Target: a band gap of 1.09 eV for Si3GeSnPbN8 (Pm), with a tolerance of 0.01 eV. The setting to vary is the biaxial strain in the (001) plane, and the calculations use PBE in Quantum ESPRESSO. We can only run the calculations at -2, -1, 0, +1 and +2 %.

First setting: +1 %. Result: 1.12 eV. Too high so far. To learn which way to move, we add a run at 0 %, which gives 1.09 eV. This is within the tolerance, so the search ends here.